The Fermi velocity of 9 crystals of space group P-6m2 is computed candidate by candidate at the PW91 level in GPAW until a value of 5.0 ×10⁵ m/s within 0.1 ×10⁵ m/s is obtained. Structural relaxation was performed separately, using PBE, before the properties were computed.

The mean atomic mass of each candidate, known beforehand, is listed below.

```
candidate,mean atomic mass (u)
Fe2CoPd,69
HfWN2,98
ZrVN2,43
Cd2TeSe,108
CoNi2Pd,71
Mn2BiSb,110
Fe2TeSe,80
GaIr2Pb,165
Zn2TeSe,84
```

Among crystals of space group P-6m2, a higher Fermi velocity has mostly been found together with a higher mean atomic mass in earlier work. The selection is guided accordingly.

Calculation of the first candidate, ZrVN2, gives 3.5 ×10⁵ m/s.

As the result is too low, Zn2TeSe is calculated next, its mean atomic mass of 84 u being higher. It yields 5.0 ×10⁵ m/s.

With this value, the target of 5.0 ×10⁵ m/s is reached, and this crystal was taken as the answer after two runs.